Screening crystals of space group Amm2 by bulk modulus

Among 10 crystals of space group Amm2, which one has a bulk modulus of 33 GPa, to within 6 GPa? Each candidate is calculated in turn with PET-OMAD-S, using UPET 0.3.1.

Earlier calculations give the volume per atom of each candidate, as listed in the table below.

```
candidate   volume per atom (Å³)
Ti3WSi8                     13.8
Zn4Te2SeS                   24.2
Ca2GaPb                     28.2
Sr2Mg5Pt5                   19.9
Na3LiCr2O8                  13.2
Al4Sb3As                    27.5
WMoO5                       13.1
Zn3AlPt3Sn                  15.2
SrHfPt2                     21.5
YSc2In2N5                   12.4
```

In earlier results for crystals of space group Amm2, crystals with a larger volume per atom have usually had a lower bulk modulus. The search makes use of this trend.

1. For SrHfPt2, the first candidate, the calculated bulk modulus is 61 GPa.
2. Too high. A larger volume per atom should help, so Al4Sb3As is next, with a volume per atom of 27.5 Å³. It gives 53 GPa.
3. The result is above the target, so we move to a crystal with a larger volume per atom. We choose Ca2GaPb (28.2 Å³), which gives 36 GPa.

This crystal meets the requirement, so no further candidates need to be checked.